We want to know at what pressure the band gap of SrSnO3 (Imma) comes to 3.014 eV, give or take 0.030 eV. To find out, we run r2SCAN in VASP. Runs can only be done at the following settings: 0, 2.5, 5, 7.5 and 10 GPa.

The first setting is 0 GPa, which gives 2.520 eV.

The first run used the setting at one end of the range, and its result was too low. That leaves only the settings on one side, so the next run uses 5 GPa, which gives 2.850 eV.

A linear estimate from the last two runs points to about 7.5 GPa. We take 7.5 GPa, the closest available setting, and get 3.006 eV.

This value is close enough to the target, and we stop after three runs.

All runs from this page are collected below, in the order in which they were done.

| pressure (GPa) | band gap (eV) |
|---|---|
| 0 | 2.520 |
| 5 | 2.850 |
| 7.5 | 3.006 |